Which of 16 crystals that contain lutetium has a Debye temperature of 455 K, within 9 K? The Debye temperature is calculated for one candidate at a time, with SevenNet-l3i5 in SevenNet.

Earlier calculations give the mean nearest-neighbour distance of each candidate. The table below lists them.

| candidate | structure | mean nearest-neighbour distance (Å) |
|---|---|---|
| LuTaO4 | Pnc2 | 1.969 |
| LuYO3 | P2/m | 2.235 |
| LuTa2InO8 | P2 | 1.983 |
| Lu2ScAlO6 | R-3 | 1.999 |
| LuTa2AlO8 | P2 | 1.949 |
| Lu4MgHgS8 | F-43m | 2.583 |
| LaLu2YO6 | Pm | 2.242 |
| LaLuMgGe2 | Cmmm | 2.813 |
| LuScTi2O7 | C2/m | 1.898 |
| LuN | rock salt | 2.377 |
| LuYCu2 | Heusler | 2.973 |
| Lu2Sn2O7 | C2/m | 2.009 |
| LuYO3 | P3m1 | 2.251 |
| La2LuScO6 | P-6m2 | 2.184 |
| Lu3In2P5 | C2/m | 2.751 |
| LuAlIn2O6 | R3 | 2.021 |

Earlier results for crystals that contain lutetium suggest a rule. A larger mean nearest-neighbour distance mostly comes with a lower Debye temperature. Candidates were chosen with this in mind.

The search starts with LuYCu2. The result is 217 K. The result is below the target. So the next candidate has a smaller mean nearest-neighbour distance: LuAlIn2O6, at 2.021 Å. It gives 451 K. This is the crystal that was looked for. No further crystals were checked.